The task was to identify which of 13 crystals of space group R32 has a formation energy of -2.82 eV/atom within 0.10 eV/atom. The formation energy was computed successively for individual candidates with PBEsol in VASP. For each candidate, the mean nearest-neighbour distance is already available from earlier calculations and is given in the table below.

```
candidate   mean nearest-neighbour distance (Å)
VAlS3                                      2.38
AgP2HO6                                    1.77
GaFeO3                                     1.92
NaLiBi2O6                                  2.08
Zr3Ti2Al                                   2.98
CsBe2BO3F2                                 1.63
ZnGeO3                                     1.93
Y2TiPbO6                                   2.03
Na2VNO6                                    1.63
Ag5Sb                                      2.91
LaSc2SbO6                                  2.12
Mg5Pb                                      3.19
TaMo2N3                                    2.18
```

Earlier results establish a tendency within crystals of space group R32: those with a larger mean nearest-neighbour distance mostly have a higher formation energy. The candidates were chosen with this in mind.

1. The calculation for Ag5Sb, taken first, gives 0.02 eV/atom.
2. As the result exceeds the target, we turned to a crystal with a smaller mean nearest-neighbour distance, namely CsBe2BO3F2 (1.63 Å), which yields -2.89 eV/atom.

This crystal thus satisfies the target of -2.82 eV/atom within the tolerance and is the one sought.